For SnO2 (rutile) we seek the biaxial strain in the (100) plane that brings its band gap to 3.277 eV, allowing a tolerance of 0.020 eV. The calculations are run with GLLB-SC in GPAW. It should be borne in mind that the atomic positions and cell shapes come from a prior relaxation with HSE06. The settings at which a run can be made are -0.75, 0, +0.75 and +1.5 %, and none besides.

The first run, at +1.5 %, gives 3.068 eV.

With the first run made at a limit of the range and its value too low, settings on only one side are left for consideration. 0 % is selected next. The result is 3.272 eV. That result is close enough to the target of 3.277 eV, and the search ends after two runs.